# Biaxial strain in the (001) plane as a control on the minimum direct gap of Si (diamond)

We ask at which biaxial strain in the (001) plane the minimum direct gap of Si (diamond) reaches 2.429 eV, within 0.006 eV, and answer this with calculations using PBEsol in VASP. Runs are available at -2.25, -1.5, -0.75 and 0 % and at no other settings.

At 0 %, the first calculation yields 2.517 eV. With the first run at the edge of the range and its value too high, every remaining candidate lies on one side. The search turns to −1.5 % and obtains 2.430 eV. This meets the target of 2.429 eV within the tolerance, so no further runs are needed.